The aim is to find the pressure that gives CrWO6 (P4/mmm) a volume per atom of 12.80 Å³, within 0.03 Å³. This is worked out with a series of calculations using PBEsol in VASP. Runs are possible at 0, 3, 6 and 12 GPa, and at no other settings.

The first run, at 3 GPa, gives 12.63 Å³. The value so far is too low. Since pressure lowers the volume per atom, the next setting to try is 0 GPa, which gives 12.79 Å³. That is within the tolerance, so the search ends here after two runs.